Out of 12 crystals that contain iodine, I looked for one with a volume per atom of 41.139 Å³, within 0.900 Å³. Each candidate was calculated in turn using PET-MAD-S 1.6+D3(BJ) in UPET 0.3.1.

The following table lists the known mean atomic mass of each candidate.

| candidate | structure | mean atomic mass (u) |
|---|---|---|
| Mg2PbI6 | R3m | 113.02 |
| Bi2IBr | Cm | 156.19 |
| K2SnPbICl5 | Pmmm | 70.83 |
| HgICl | P-4m2 | 120.98 |
| BaI2 | P-62m | 130.38 |
| SrCaI2F2 | R-3m | 69.92 |
| CaPbI4 | P2/m | 125.81 |
| CaZnIN | R3m | 61.59 |
| ICl3F12 | Cm | 28.83 |
| Cs2PdI6 | Fm-3m | 125.96 |
| SrPbI2F2 | R-3m | 97.77 |
| ZrI4 | P2/c | 119.76 |

For crystals that contain iodine, earlier results suggest that a higher mean atomic mass usually goes with a larger volume per atom. This trend helped to decide which candidate to try next. I began with SrCaI2F2, which gives 27.435 Å³. As this is too low, a crystal with a higher mean atomic mass was needed, and Cs2PdI6, at 125.96 u, gives 39.577 Å³. Based on a straight line through the last two results, the mean atomic mass needed is about 133.17 u. The closest remaining candidate is BaI2 (130.38 u), giving 41.307 Å³. Since this is within the tolerance, the search ended here with the crystal that was being looked for, having needed three runs.